This section describes a search among 9 crystals that contain silicon for a mean nearest-neighbour distance of 2.396 Å, allowing 0.030 Å. Candidates are calculated one at a time with PBEsol in VASP 6.6.1. For every candidate we already know the mean atomic mass, as given in the following table.

```json
[
  {"candidate": "SiGe3Sn4 (Cm)", "mean atomic mass (u)": 90.10},
  {"candidate": "HfSi4GeN8 (I-4)", "mean atomic mass (u)": 33.97},
  {"candidate": "ZrTaSi2 (Pmc2_1)", "mean atomic mass (u)": 82.09},
  {"candidate": "Pd6Pt2Si7Ge (Pm)", "mean atomic mass (u)": 81.12},
  {"candidate": "NbSi6C7 (R3m)", "mean atomic mass (u)": 24.68},
  {"candidate": "Co2Pt2SiGe (P3m1)", "mean atomic mass (u)": 101.46},
  {"candidate": "Ni4Si3Sn (Pmm2)", "mean atomic mass (u)": 54.72},
  {"candidate": "Mo2Si (P-31m)", "mean atomic mass (u)": 73.33},
  {"candidate": "HfTa3Si2 (Fmm2)", "mean atomic mass (u)": 129.58}
]
```

To guide the choice, we rely on earlier results for crystals that contain silicon: in these, a higher mean atomic mass is mostly found together with a larger mean nearest-neighbour distance.

1. The search opens with SiGe3Sn4, which gives 2.552 Å.
2. Since the value is too high, we choose Mo2Si, which has a lower mean atomic mass of 73.33 u. The calculation yields 2.403 Å.

This value lies within the tolerance of the target, so this crystal is the one we were looking for.